We search 12 films that contain tellurium for one with an ionisation energy of 6.910 eV (to within 0.050 eV), calculating candidates one by one with PBE in Quantum ESPRESSO.

For each candidate, the band gap is already known from earlier calculations:

\begin{tabular}{lrrr}
\hline
candidate & crystal structure & film & band gap (eV) \\
\hline
K2SnTe3(001) & Cmce & 13.3 Å & 1.2 \\
Zn5TeS4(100) & I-4m2 & 4.0 Å & 1.7 \\
TeO2(001) & P2\_12\_12\_1 & 17.6 Å & 3.0 \\
GeSnTeS(010) & Cm & 8.4 Å & 0.9 \\
MgCd2Te3(11-20) & P3m1 & 7.0 Å & 1.7 \\
Bi2TeO2(101) & I4/mmm & 7.7 Å & 0.9 \\
ZnCdTe2(100) & Pmn2\_1 & 6.8 Å & 1.9 \\
Pb3TeSeS(010) & Imm2 & 6.3 Å & 1.3 \\
Li6TeO6(10-11) & R-3 & 15.0 Å & 2.7 \\
ZnTe(110) & zinc blende & 15.3 Å & 1.5 \\
Mg2ZnHgTe4(11-20) & R3m & 6.9 Å & 1.6 \\
RbCuTe(100) & P4/nmm & 4.7 Å & 0.5 \\
\hline
\end{tabular}

In earlier results for films that contain tellurium, candidates with a larger band gap were mostly those with a higher ionisation energy. This informs which one we try next.

Our first calculation, for MgCd2Te3(11-20), yields 5.401 eV. Since the value falls short, we try Li6TeO6(10-11), whose band gap is larger at 2.7 eV. It gives 4.928 eV. The result for Li6TeO6(10-11) breaks the rule of thumb, a reminder that the band gap is not the only factor. The search continues. Since the value falls short, we try TeO2(001), whose band gap is larger at 3.0 eV. It gives 6.935 eV. The search ends here, since this crystal is the one that matches 6.910 eV.